The question is which of 9 crystals of space group R3m has a band gap of 1.201 eV. A tolerance of 0.040 eV is allowed. Each candidate is calculated one at a time with PBE0 in VASP. The crystal structures were relaxed beforehand with PBE+D3(BJ).

The table below lists the known mean atomic mass of each candidate.

```
candidate  mean atomic mass (u)
Bi3SbSe6                    122
Bi3SbS6                      94
Mg2PBr                       40
Ga2TeSe                      87
ScSbTeSe2                    90
Al2TeSe                      65
Bi3SbTe6                    151
BiSbTe3                     143
In2TeSe                     109
```

We limit the rule to crystals of space group R3m. For these, earlier results show that a higher mean atomic mass mostly means a smaller band gap. The next candidate is chosen accordingly. The search begins with Bi3SbTe6. It gives 0.837 eV. Too low. The next candidate needs a lower mean atomic mass. We take Bi3SbSe6, at 122 u. The result is 0.836 eV. Bi3SbSe6 did not behave as expected. Its value moved away from the target. The mean atomic mass alone does not decide the result. We continue. Since the value falls short of the target, the next candidate should have a lower mean atomic mass. This is Bi3SbS6, at 94 u, which yields 1.503 eV. Draw a straight line through the last two points. It meets the target near a mean atomic mass of 107 u. In2TeSe is closest, at 109 u, and yields 1.201 eV. This crystal fits. The search is complete after four runs.